The lattice parameter a of GeTe (R3m) as a function of pressure

We look for the pressure that brings the lattice parameter a of GeTe (R3m) to 4.16 Å, to within 0.01 Å, calculating with r2SCAN in VASP 6.6.1. The settings available for the runs were 0, 1.5, 3, 4.5 and 6 GPa, and no others.

At 4.5 GPa, the first calculation gives 4.10 Å. The value so far is too low. Since pressure usually shortens the lattice parameters, the next setting should lie on the side that corrects this, so we try 3 GPa, which gives 4.13 Å.

A straight line through the last two runs reaches the target at about 1.5 GPa. The nearest available setting is 1.5 GPa, which gives 4.16 Å. The result is within the tolerance, so the search is complete after three runs in total.